### A screen of crystals that contain tellurium by minimum direct gap

The target is a minimum direct gap of 2.19 eV, within 0.05 eV. There are 12 crystals that contain tellurium to choose from. Candidates are calculated one by one, using HSE06@PBE in GPAW. The structures came from an earlier relaxation. That relaxation used r2SCAN.

The table below shows the known mean atomic mass of each candidate.

| candidate | structure | mean atomic mass (u) |
|---|---|---|
| ZnCdTe2 | R3m | 108.2 |
| InBi3Te5Se | Cm | 145.9 |
| Mg2Hg2Te3S | Pmm2 | 108.1 |
| Ge8Te5Se3 | Cm | 91.0 |
| Zn2TeSe | P3m1 | 84.3 |
| NaLiY2Te4 | Cm | 89.8 |
| In2TeO | Ima2 | 93.3 |
| K6ZnTe4 | P6_3mc | 73.7 |
| Zn3CdTe2S2 | Cmm2 | 78.5 |
| MgCd2Te2Se | P3m1 | 97.2 |
| Na2TeO3 | Pma2 | 36.9 |
| Pb2TeSe | Cm | 155.2 |

Earlier results cover crystals that contain tellurium. In them, the minimum direct gap is mostly smaller where the mean atomic mass is higher. This helps decide which candidate to try.

The first calculation is for Ge8Te5Se3. It gives a minimum direct gap of 0.71 eV. Too low. The next candidate needs a lower mean atomic mass. That is Na2TeO3, at 36.9 u. Its result is 4.54 eV. The last two results define a straight line. That line meets the target at a mean atomic mass near 70.1 u. So K6ZnTe4 is next, at 73.7 u. It yields 2.30 eV. A straight line through the last two results puts the target at a mean atomic mass of about 75.5 u. Among the crystals left, Zn3CdTe2S2 comes nearest, at 78.5 u. It gives 1.50 eV. In all, four runs were made. None of them gave the wanted crystal. By the rule that guided the search, its mean atomic mass should be between 73.7 u and 78.5 u. No untried candidate has a mean atomic mass in that range. The closest value, 2.30 eV, was found for K6ZnTe4.